The question was at which biaxial strain in the (0001) plane the band gap of BiBr3 (P6_322) reaches 2.232 eV, within 0.010 eV. We answered it with r2SCAN+D3(BJ) calculations in VASP. Runs were only possible at -4.5, -3, -1.5 and 0 %.

The first run, at 0 %, gave 2.285 eV.

After the first run at the end of the range gave too high a value, the only settings left were on one side of it. We ran -1.5 % next. The result was 2.232 eV. That result met the target of 2.232 eV, and no further runs were made.